### The film height of Sn4Se3S5 (single layer) as a function of share of Sn replaced by Ge, and where it hits the target

The aim is to find the share of Sn replaced by Ge at which Sn4Se3S5 (single layer) has a film height of 3.315 Å, to within 0.008 Å. The runs use PET-OMat-S+D3(BJ) in UPET 0.3.1. The settings available for the runs are 0, 25, 50, 75 and 100 %, and no others.

The first run, at 25 %, gives 3.401 Å.

Too high so far. To learn which way to move, we add a run at 75 %, which gives 3.318 Å. This meets the target of 3.315 Å within the tolerance. The search is complete.